My question here is simple: what pressure brings the Young's modulus of SiC (zinc blende) to 444 GPa, give or take 1 GPa? To find out, I ran PBEsol calculations in VASP 6.6.1. I could only run the calculations at 0, 2, 4 and 8 GPa, so the answer has to come from those settings.

The first calculation, at 0 GPa, comes out at 438 GPa. Because I had started at an extreme setting and fallen short, there was only one direction left to go. I moved to 4 GPa and obtained 450 GPa.

Drawing a straight line through the last two results, I expect the target near 2.0 GPa. I ran the closest available setting, 2 GPa, and got 444 GPa. This falls within the tolerance, and I stopped there.